To see where the maximum zone-centre phonon frequency without LO shift of LiRh (WC type) comes to 369 cm⁻¹ within 2 cm⁻¹, I varied the biaxial strain in the (0001) plane and calculated each case with SevenNet-l3i5 in SevenNet 0.13.0. Any run I do has to be at one of -3, -2, -1 and 0 %, as no other settings are possible.

At 0 %, the first result was 335 cm⁻¹.
The value from my first run was too low, and that run had used the last setting available in that direction. That left one side only, so I tried −2 % and got 363 cm⁻¹.
Still not far enough, so I pushed on to −3 %, which gave 374 cm⁻¹.
I ended without a setting that works. −3 % and −2 % are adjacent settings whose results bracket 369 cm⁻¹, yet both miss the tolerance. −3 % comes closest at 374 cm⁻¹, and interpolating linearly puts the target near −2.5 %.